The question is which of 10 crystals that contain silicon reaches a volume per atom of 16.635 Å³, within 0.500 Å³. We answer it by calculating one candidate after the other with PBEsol in Quantum ESPRESSO. For every candidate the mean atomic mass is known beforehand, and we list it below.

| candidate | structure | mean atomic mass (u) |
|---|---|---|
| La2Sc2Si3 | P-6m2 | 64.57 |
| Si4GeC | P-1 | 32.83 |
| NbSiC2 | R3m | 36.25 |
| HgRu2Si | P4/mmm | 107.70 |
| Ti2NbVSi4 | Pmmm | 43.99 |
| TiPdSi | P-62m | 60.79 |
| ZnAl2SiO6 | P4/mmm | 24.34 |
| Si3GeSn2 | Imm2 | 65.72 |
| HfPtSi | half-Heusler | 133.89 |
| NbCo6Si3Ge3 | P6mm | 57.59 |

We let earlier results for crystals that contain silicon guide the choice. In those, a higher mean atomic mass mostly came with a larger volume per atom.

Our first candidate, Si3GeSn2, has a volume per atom of 24.907 Å³. The result is above the target. We therefore try Si4GeC, with a lower mean atomic mass of 32.83 u, and obtain 16.672 Å³. This crystal meets the requirement, which completes the search.